**Finding the share of S replaced by Te at which GeSnS4 (I-4) reaches a target volume per atom**

At which share of S replaced by Te does the volume per atom of GeSnS4 (I-4) come to 33.542 Å³, within 0.400 Å³? This was determined from PBEsol calculations in GPAW. Only the settings 0, 25, 50, 75 and 100 % are accessible in the present set of runs.

We started at 50 %, which gives 30.477 Å³. This is too low. Since one run does not show which direction to take, a second run was made at 25 %, giving 28.165 Å³.

At 75 %, the setting closest to the linear estimate of 83 %, the result is 31.559 Å³. The last step went in the right direction but not far enough, so we continued to 100 %, which gives 33.587 Å³. Since this result is within the tolerance, no further runs were needed. In total, the search took four runs.